The question is at which number of layers the electron affinity of CdCl2 (R-3m) reaches 4.02 eV, within 0.02 eV. Calculations with r2SCAN in GPAW answer it. Before these calculations, the structures were relaxed with PBE+D3(BJ). The calculations cover only the settings 1, 2, 3 and 4 layers.

A first run is made at 3 layers. The result is 4.10 eV.

This lies above the target. To find the direction, a second run is made at 2 layers. The result is 4.01 eV. This meets the target of 4.02 eV within the tolerance. The search is complete.